Which of the films that contain barium has the wanted work function?

The task is to find, among 12 films that contain barium, one with a work function of 3.20 eV, within 0.04 eV. Candidates are calculated one after another with PBEsol in GPAW.

The table below gives the mean nearest-neighbour distance for each candidate, taken from earlier calculations.

```
candidate	crystal structure	film	mean nearest-neighbour distance (Å)
BaGa4Sn(11-20)	P3m1	4.8 Å	2.7734
BaSrAlGa3(11-20)	P3m1	6.6 Å	2.8270
Ba2P(10-11)	R-3m	7.8 Å	3.0389
BaCaSi4(110)	C222_1	13.0 Å	2.6245
BaSi2(10-11)	CdI2 type	11.6 Å	2.6913
BaMg2Ge2(100)	I4/mmm	4.6 Å	2.7311
BaNi2As2(001)	C2/m	3.9 Å	2.4320
BaGa2Sn(0001)	–	8 Å, Ga at the surface	2.9380
Ba2SiGe(010)	Amm2	10.0 Å	2.8996
Ba3Al2Si2(010)	Immm	12.5 Å	2.8963
BaSi(001)	–	10 Å, Ba at the surface	2.8727
BaAg2As2(100)	I4/mmm	6.7 Å	2.7309
```

Earlier results for films that contain barium show that those with a larger mean nearest-neighbour distance mostly have a smaller work function, and we use this to guide the choice. BaMg2Ge2(100) is the first candidate. Its result is 2.84 eV. This is too low, so we move to a crystal with a smaller mean nearest-neighbour distance: BaSi2(10-11), with 2.6913 Å. It gives 3.21 eV. This matches the target of 3.20 eV within the tolerance, so this crystal is the one we were looking for, found after two runs.